Which strain along [001] under uniaxial stress gives BaSrHf2O6 (P4/mmm) a transverse strain of −0.182 %, within 0.020 %? To find out, we calculate the transverse strain with PBE in VASP at several settings. Only the settings -1, -0.5, +0.5 and +1 % are open to calculation, and no values in between can be tried.

Starting at −0.5 %, we find 0.096 %. So far the value is too high. Physics gives a clear hint here: a crystal that is stretched in one direction usually shrinks across it. Following that hint, we move to +0.5 % and obtain −0.095 %. By a straight-line estimate from the two latest runs, we need about +0.96 %. The closest setting is +1 %, which gives −0.188 %. We have our answer: +1 %, giving −0.188 %. It took three runs to get there.

The following table summarizes each run described so far, keeping the order in which they were made.

```
strain (%),transverse strain (%)
-0.5,0.096
0.5,-0.095
1,-0.188
```